# Looking through crystals of space group I4mm for a given formation energy

I am looking for a crystal among 9 crystals of space group I4mm whose formation energy is -0.6760 eV/atom, within 0.0900 eV/atom. Each candidate is calculated in turn with PBEsol in the unnamed plane-wave code. Each candidate's mean atomic mass is already available and appears in the table below.

```
candidate   mean atomic mass (u)
Ta4Cr3RuN4                    86
LaRhSi3                       65
NbWMo                        124
TiWO5                         45
SrCdOsO4                      65
HfTi3CrN5                     44
HfWSi                        130
Fe2CoPd2                      77
Sr3ZrOsO7                     55
```

For crystals of space group I4mm, those whose mean atomic mass is higher have mostly had a formation energy that is higher as well, according to earlier results. That guides which candidate comes next.

1. First candidate: Sr3ZrOsO7, with a formation energy of -2.6003 eV/atom.
2. That is too low, so the next candidate should have a higher mean atomic mass: NbWMo, with 124 u. It gives -0.0939 eV/atom.
3. Since the value is too high, a lower mean atomic mass is needed. Ta4Cr3RuN4 has 86 u and gives -0.8380 eV/atom.

Summary after three runs: the search found no crystal. With -0.6760 eV/atom as the target, the search rule and the results in hand place the wanted mean atomic mass between 86 u and 124 u, and no remaining candidate has a value there. The closest result was -0.8380 eV/atom, for Ta4Cr3RuN4.